The aim is to find the pressure at which BaTiO3 (R3m) has a minimum direct gap of 4.08 eV, to within 0.05 eV. The runs use G0W0@LDA in ABINIT 10.8.3. The crystal structures were relaxed beforehand with PBEsol. The available settings are 0, 2.5, 5 and 7.5 GPa, and no others.

The first run, at 0 GPa, gives 4.17 eV.

Too high on the first run, at the edge of the range. Only one direction is left to search. With 5 GPa, the result is 3.72 eV.

Now the target is bracketed by 0 GPa and 5 GPa. A run at 2.5 GPa gives 3.94 eV.

The search ends without a match. The target of 4.08 eV falls between the results for 0 GPa and 2.5 GPa, two neighbouring settings, and neither result is close enough. 0 GPa comes nearest with 4.17 eV. Interpolating linearly puts the target at about 1.0 GPa.

Every calculation mentioned above appears below, in running order.

| pressure (GPa) | minimum direct gap (eV) |
|---|---|
| 0 | 4.17 |
| 5 | 3.72 |
| 2.5 | 3.94 |